GeSnO4 (P2_1/c): finding the biaxial strain in the (001) plane that gives a chosen band gap

For GeSnO4 (P2_1/c), the band gap depends on the biaxial strain in the (001) plane. Runs with PBEsol in GPAW are used to find where it equals 0.980 eV, within 0.010 eV. Runs are possible at -1, -0.5, 0, +0.5 and +1 % and at no other setting.

We begin at 0 %. The result is 1.030 eV. With the value above the target, a probe at -0.5 % follows. It returns 1.080 eV. A straight line through the last two runs reaches the target at about +0.50 %. The nearest available setting is +0.5 %, and it gives 0.982 eV. This lies within the tolerance. The search ends here.